Among 12 crystals that contain carbon, the question is which has an effective electron mass of 0.590 mₑ, within 0.020 mₑ. To answer it, candidates are calculated in turn with GLLB-SC in GPAW. Before these calculations, the structures had been relaxed with another method, PBE.

Earlier calculations give the band gap for every candidate, as listed below.

<table>
<tr><th>candidate</th><th>band gap (eV)</th></tr>
<tr><td>MgCO3 (R-3c)</td><td>8.46</td></tr>
<tr><td>HfSn3C4 (P-43m)</td><td>2.88</td></tr>
<tr><td>Si7PbC8 (P3m1)</td><td>0.59</td></tr>
<tr><td>Al4C3 (R-3m)</td><td>2.69</td></tr>
<tr><td>ZrSiC2 (R3m)</td><td>2.07</td></tr>
<tr><td>SiSnC2 (R3m)</td><td>1.93</td></tr>
<tr><td>Ga2CS (R3m)</td><td>1.78</td></tr>
<tr><td>GeSiC2 (P6_3mc)</td><td>3.02</td></tr>
<tr><td>Si9SnC2 (P3)</td><td>1.11</td></tr>
<tr><td>CdCO3 (R-3c)</td><td>4.94</td></tr>
<tr><td>SiC (zinc blende)</td><td>2.54</td></tr>
<tr><td>Rb4Si2GeCS2 (Cm)</td><td>2.65</td></tr>
</table>

Earlier data on crystals that contain carbon show a tendency that helps here. Those with a larger band gap mostly also have a larger effective electron mass, and the next candidate is chosen accordingly.

We begin with Ga2CS. Its effective electron mass comes out as 0.146 mₑ. That is too low, so the next candidate has a larger band gap: CdCO3, with 4.94 eV. It gives 0.593 mₑ. With this result the search is complete, and this is the crystal that was looked for.